**Searching crystals of space group P-4m2 that contain selenium for a target band gap**

The aim is to find, among 12 crystals of space group P-4m2 that contain selenium, a crystal whose band gap is 1.174 eV within 0.100 eV. We use GLLB-SC in GPAW and calculate one candidate at a time. The crystal structures were relaxed beforehand with PBEsol. The mean atomic mass is already known for every candidate and is listed below.

| candidate | mean atomic mass (u) |
|---|---|
| Be2SeS | 32.3 |
| ZnCdSe2 | 83.9 |
| MgHgSe2 | 95.7 |
| MgCdSe2 | 73.7 |
| Cd2SeS | 84.0 |
| Mg2TeSe | 63.8 |
| Mg2SeS | 39.9 |
| Be2TeSe | 56.1 |
| MgZnSe2 | 61.9 |
| Zn2SeS | 60.4 |
| ZrHfSe4 | 97.6 |
| Zn2TeSe | 84.3 |

Earlier work on crystals of space group P-4m2 that contain selenium shows that their band gaps mostly fall as their mean atomic masses grow, so the mean atomic mass of a candidate is a fair guide to its band gap.

We start with Zn2SeS, which gives 2.886 eV. This is too high, so we go to a crystal with a higher mean atomic mass: MgHgSe2, whose mean atomic mass is 95.7 u. It gives 1.594 eV. The result is above the target. Next is ZrHfSe4, with a higher mean atomic mass of 97.6 u, which gives 0.901 eV. We did not find the crystal we were looking for. The results and the guiding rule narrow the mean atomic mass down to the range from 95.7 u to 97.6 u, yet no untried candidate on our list sits inside it. Of everything computed, ZrHfSe4's value of 0.901 eV came closest.